Search among 10 crystals that contain niobium for a density of states near the Fermi level of 1.03 states/eV per atom, within 0.03 states/eV per atom. Method: optPBE-vdW in VASP 6.6.1, one candidate per run.

Earlier calculations give the following values of mean nearest-neighbour distance for the candidates.

| candidate | structure | mean nearest-neighbour distance (Å) |
|---|---|---|
| TiNbCu | P4/nmm | 2.71 |
| NbN | NiAs type | 2.22 |
| Ta3NbN2 | P3m1 | 2.19 |
| Ti2NbSi4Ge2 | C222 | 2.59 |
| ZrNbW2N2 | Amm2 | 2.09 |
| TiNbN2 | R-3m | 2.15 |
| NbW | Fd-3m | 2.81 |
| NbTe2 | R3m | 2.83 |
| Nb5Se3S | Cm | 2.61 |
| NbSe2 | R3m | 2.63 |

For crystals that contain niobium, earlier results indicate that mean nearest-neighbour distances and densities of states near the Fermi level mostly rise together. Candidates are chosen accordingly.

First candidate: NbN. Its density of states near the Fermi level is 0.21 states/eV per atom. Below target. NbTe2, whose mean nearest-neighbour distance is larger at 2.83 Å, gives 1.03 states/eV per atom. This crystal matches the target of 1.03 states/eV per atom. The search ends after two runs.